The question is which share of C replaced by Ge brings the lattice parameter b of TiTa2NbC4 (Cmmm) to 8.79 Å, within 0.02 Å. Calculations with LDA in VASP answer it. The set of possible settings is limited to 0, 6.25, 12.5 and 25 %.

First setting: 12.5 %. Result: 8.94 Å. The value is too high, and one run gives no direction. So the next run is at 25 %. It gives 9.12 Å. A straight line through the last two runs reaches the target near 2.1 %. The nearest available setting is 0 %. It gives 8.78 Å. This is within the tolerance. The search ends.